TaWTe8 (P422): setting the density by strain along [001] under uniaxial stress

For TaWTe8 (P422), the question is which strain along [001] under uniaxial stress gives a density of 7.61 g/cm³, to within 0.01 g/cm³. It is answered with PBE calculations in the unnamed code. The choice of setting is confined to -1.5, -1, -0.5 and 0 %.

The first run, at 0 %, gives 7.58 g/cm³.

-0.5 % is chosen next because the value is too low and stretching a crystal usually lowers its density. It gives 7.61 g/cm³.

This is within the tolerance, so the search ends.